Aim: among 12 crystals that contain arsenic, find one with a minimum direct gap of 1.3 eV, within 0.1 eV. Candidates are calculated one by one with r2SCAN in VASP. Relaxation of the structures was done earlier with PBEsol, not with the method used here. Already known for all candidates is the mean atomic mass:

| candidate | structure | mean atomic mass (u) |
|---|---|---|
| Al7SbAs6 | I-4m2 | 54.3 |
| In5As4P | R3m | 90.5 |
| GaAlAs2 | R3m | 61.6 |
| AlGa3Sb2As2 | P-4m2 | 78.7 |
| AlInSbAs | P3m1 | 84.6 |
| GaIn3As2P2 | Pmm2 | 78.2 |
| LiMnAs | P4/nmm | 45.6 |
| Li4Mn4As3P | P4mm | 41.9 |
| Ga3AsP2 | P3m1 | 57.7 |
| Ca2As2O7 | C2/m | 31.1 |
| ScAsO4 | I4_1/amd | 30.6 |
| Al2Ga3Sb3As2 | Imm2 | 77.8 |

Since a higher mean atomic mass has mostly meant a smaller minimum direct gap for crystals that contain arsenic in earlier results, the next candidate is picked by its mean atomic mass. First candidate: Al7SbAs6, with a minimum direct gap of 1.5 eV. To come down, the next choice is Ga3AsP2, whose mean atomic mass of 57.7 u is higher. It gives 1.7 eV. Against the rule of thumb, Ga3AsP2 lands further from the target. The mean atomic mass alone does not decide the result, and the search continues. To come down, the next choice is GaAlAs2, whose mean atomic mass of 61.6 u is higher. It gives 1.3 eV. This is the crystal that was wanted, and the search ends.